This entry identifies which of 9 crystals that contain ruthenium has a net spin moment per atom of 0.440 μB, within 0.020 μB. It calculates the net spin moment per atom for one candidate at a time with PBEsol in GPAW.

Each candidate already has a calculated density of states near the Fermi level from earlier work, listed here:

```
candidate	DOS within 0.2 eV of the Fermi level (states/eV per atom)
La2AlRuO6 (P4/mmm)	0.35
Fe3RuSn4 (R3)	0.95
MnRu2Si (Heusler)	0.58
Ti3Ru5 (Im-3m)	0.95
CoRu7 (Cmmm)	1.54
LaRu2BiO6 (R32)	0.55
Ba2RuSnO6 (P4/mmm)	0.36
MnAl2Pt4Ru (R-3m)	0.82
CoRu (P-3m1)	1.04
```

Among crystals that contain ruthenium, a higher density of states near the Fermi level mostly goes with a larger net spin moment per atom, according to earlier results. The search uses this to choose candidates.

A calculation for Fe3RuSn4, the first candidate, gives a net spin moment per atom of 0.573 μB.

Since the value lies above the target, the search picks MnAl2Pt4Ru, whose density of states near the Fermi level of 0.82 states/eV per atom is lower. It gives 0.441 μB.

With this match, the search concludes after two runs.